This entry seeks the pressure at which Ga6In2Se5S3 (P3m1) has a lattice parameter a of 3.763 Å. A deviation of 0.002 Å is accepted. The runs use PBE+D3(BJ) in GPAW 26.7.0. Each run must use one of the settings 0, 0.5, 1 and 1.5 GPa.

The search starts at 0 GPa. The value there is 3.774 Å. The result up to now is too high. The relevant fact is that pressure usually shortens the lattice parameters. This points toward 1 GPa. At 1 GPa the value is 3.751 Å. A straight line through the two latest points reaches the target at roughly 0.48 GPa. The setting 0.5 GPa comes closest. The run there gives 3.762 Å. The result matches the target of 3.763 Å within the tolerance. The search stops after three runs.